## Ionisation energy among films with (11-20) faces

Which of 17 films with (11-20) faces has an ionisation energy of 5.697 eV, within 0.090 eV? Candidates are calculated one by one with PBE+D3(BJ) in GPAW. The crystal structures used here had been relaxed with PBE. Earlier calculations supply band gap for all candidates, listed below.

| candidate | crystal structure | film | band gap (eV) |
|---|---|---|---|
| Li4CdP2(11-20) | R-3m | 8.7 Å | 1.045 |
| Cd2Si2As3P(11-20) | – | 8 Å, P at the surface | 0.404 |
| AlInP2(11-20) | R3m | 4.0 Å | 2.082 |
| GaInAsN(11-20) | R3m | 7.4 Å | 0.222 |
| In4CdAs4S(11-20) | R3m | 4.3 Å | 1.530 |
| CdSnTe3(11-20) | R3m | 8.8 Å | 0.751 |
| Mg2SeS(11-20) | P3m1 | 8.3 Å | 2.936 |
| Li4IN(11-20) | R-3m | 7.7 Å | 1.807 |
| MgCd2Te3(11-20) | P3m1 | 7.0 Å | 1.798 |
| MgSnAs2(11-20) | – | 9 Å, As at the surface | 0.560 |
| GaBAs2(11-20) | R3m | 7.5 Å | 0.711 |
| AlB2AsP2(11-20) | P3m1 | 8.7 Å | 0.519 |
| Cd2Si2BiAs3(11-20) | – | 8 Å, Bi at the surface | 0.245 |
| AlGa2SbAs2(11-20) | P3m1 | 8.3 Å | 0.975 |
| Cd3TeSeS(11-20) | P3m1 | 8.8 Å | 1.399 |
| ZnBeTeS(11-20) | R3m | 3.9 Å | 3.271 |
| CaClF(11-20) | P6_3/mmc | 3.9 Å | 5.333 |

For films with (11-20) faces, a larger band gap has mostly gone with a higher ionisation energy in earlier results. That trend steers the selection.

Starting with Li4IN(11-20), the ionisation energy comes out as 3.653 eV.

Result too low. Next candidate CaClF(11-20), band gap 5.333 eV, larger than before. Result 8.079 eV.

The last two points, joined by a straight line, reach the target at band gap ≈ 3.435 eV. Next ZnBeTeS(11-20) (3.271 eV): 5.872 eV.

Straight-line estimate for band gap: 3.107 eV. Of the remaining crystals, Mg2SeS(11-20) (2.936 eV) comes closest. Result 6.392 eV.

Mg2SeS(11-20) moves away from the target despite its band gap. The rule of thumb is only rough. Result too high. Next candidate AlInP2(11-20), band gap 2.082 eV, smaller than before. Result 5.756 eV.

Target met. This crystal ends the search after five runs.